We sought the pressure at which the mean nearest-neighbour distance of Zr2Ti4NbN7 (R-3m) reaches 2.159 Å, within 0.001 Å, using rSCAN calculations in VASP. Runs can be carried out only at 0, 3, 6 and 12 GPa, with no intermediate settings.

We began at 0 GPa, which yields 2.174 Å. With the current value too high, the choice of the next setting follows from the fact that pressure usually brings the atoms closer together. Accordingly, 6 GPa is calculated next and yields 2.160 Å. This agrees with the target of 2.159 Å within the tolerance, and the search therefore ends here.